### On the volume per atom required for a prescribed band gap of YN (zinc blende)

We determine the volume per atom at which the band gap of YN (zinc blende) reaches 2.71 eV to within 0.02 eV, using r2SCAN calculations performed with VASP. In the present work, only the settings 17.453, 18.269, 18.567, 18.568 and 19.681 Å³ were accessible to calculation.

The search starts at 18.567 Å³ and returns 2.48 eV. The first value is below the target, and a single point cannot show the trend. A run at 18.568 Å³ therefore follows, giving 2.47 eV.

The result departed further from the target, so 18.269 Å³, on the other side, is tried next. It returns 2.52 eV. A linear estimate based on the last two runs places the target near 17.133 Å³. The closest available setting is 17.453 Å³, which yields 2.71 eV. The result agrees with the target of 2.71 eV within the tolerance, which concludes the search.